Setting the strain normal to the plane of Fe5Si3 (P6_3/mcm) by varying the biaxial strain in the (0001) plane

We search for the biaxial strain in the (0001) plane at which the strain normal to the plane of Fe5Si3 (P6_3/mcm) equals -1.5 % within 0.2 %, using CHGNet 0.3.0 in the chgnet package. Runs can only be done at -2, -1, +1 and +2 %. Nothing in between is available.

A first run at +1 % gives a value of -1.0 %.

We know that a crystal that is stretched in a plane usually gets thinner across it. With the value so far too high, the next setting to try is +2 %. It gives -1.5 %. The target of -1.5 % is met within the tolerance, and the search finishes after two runs.